Which of the crystals of space group Pmma has the longitudinal speed of sound we are after?

In this example we search 14 crystals of space group Pmma for one with a longitudinal speed of sound of 7.2 km/s, within 0.1 km/s. Each candidate's longitudinal speed of sound is calculated in turn with PET-MAD-S 1.6 in UPET.

Before we start, here is the mean atomic mass of each candidate, which is known in advance.

| candidate | mean atomic mass (u) |
|---|---|
| ZrTaV4 | 79.32 |
| NbWAsC | 90.92 |
| NbWCO | 76.19 |
| MgHfZn4 | 77.39 |
| GeSn | 95.67 |
| TaNbPd2 | 121.67 |
| Cu3AuSn4 | 107.81 |
| SiGe | 50.36 |
| TiNbSi4 | 42.19 |
| HfWO5 | 63.19 |
| Na2Mg2SbAs | 48.55 |
| NbWPC | 79.93 |
| IrMoO5 | 52.60 |
| VWB4 | 46.34 |

A helpful pattern from earlier results on crystals of space group Pmma is that a higher mean atomic mass usually comes with a lower longitudinal speed of sound. We follow it when choosing.

We begin with SiGe, which gives a longitudinal speed of sound of 6.0 km/s. The result is below the target, so the next candidate should have a lower mean atomic mass. We choose TiNbSi4, with 42.19 u, and get 7.4 km/s. A linear estimate from the last two results suggests a mean atomic mass of about 43.36 u. Among those left, VWB4 is nearest at 46.34 u. Its result is 7.1 km/s. We have found it: VWB4 gives 7.1 km/s after three runs.